Goal: find the pressure that brings the change in volume per atom of ScRu (CsCl type) to -6.51 %, give or take 0.30 %. Method: TPSS, code: VASP. Only 4, 8, 12 and 16 GPa are available as settings for a run.

We start at 16 GPa and get -8.34 %. With the first run at an end of the range and its value too low, there is just one side left to search. Next in line is 12 GPa, giving -6.57 %. This is within the tolerance, and the search is complete after two runs.